Here we search 9 crystals that contain selenium for one with a band gap of 1.16 eV, with a tolerance of 0.05 eV. Each step is a PBEsol+D3(BJ) calculation in GPAW 26.7.0 for a single candidate. The geometry of each crystal comes from an earlier relaxation with PBE, a separate method. For every candidate, the mean atomic mass is already known. The table lists it.

```
candidate    structure  mean atomic mass (u)
Zn5CdSe2S4        P3m1                    60
SnSe2            Fd-3m                    92
MgZnCdHgSe4         Pm                    90
Mg5Te3Se2         C2/m                    66
Zn2TeSe          P-4m2                    84
Hg2TeSe            R3m                   152
Mg3HgSe2S2          Cm                    62
Cd2Hg2SeS3        Pmm2                   100
CdHgTeSe           R3m                   130
```

For crystals that contain selenium, earlier results suggest that a higher mean atomic mass usually goes with a smaller band gap. This helps us decide which candidate to try.

We start with Cd2Hg2SeS3. The calculation gives 0.00 eV.

Too low. The next candidate should have a lower mean atomic mass, so we take Zn5CdSe2S4, at 60 u, and get 1.16 eV.

This is within the tolerance of the target, so this crystal is the one we were looking for.